We have 10 crystals of three elements, and we want the one whose volume per atom comes to 15.7 Å³, give or take 0.6 Å³. Each candidate gets its own CHGNet 0.3.0+D3(BJ) calculation in the chgnet package.

We don't have to calculate the mean atomic mass. It is already known for all candidates:

```
candidate  structure  mean atomic mass (u)
AlBiO3           R3c                 56.79
Ce2ZrO6        P-3m1                 51.94
Ba3In2O6      I4/mmm                 67.06
AlGa2N3         P3m1                 34.74
CdSnO2          P4mm                 65.78
WTeSe         P6_3mc                130.14
PbZrO3          Amm2                 69.28
ScAl2N3         P3m1                 23.49
MgIn2Se4        R-3m                 81.40
BaCuSb      P6_3/mmc                107.55
```

We can use a trend from earlier results: among crystals of three elements, the mean atomic mass and the volume per atom mostly rise together. So when the volume per atom should be larger, we pick a candidate whose mean atomic mass is higher.

First up is BaCuSb, with a volume per atom of 28.0 Å³. The result exceeds the target. The next choice, Ce2ZrO6, has a lower mean atomic mass of 51.94 u and gives 12.6 Å³. From the last two results, a straight line says we need a mean atomic mass of roughly 63.13 u. Among the remaining crystals, CdSnO2 is nearest with 65.78 u. Its result is 15.8 Å³. That settles it: this is the crystal we were looking for, found after three runs.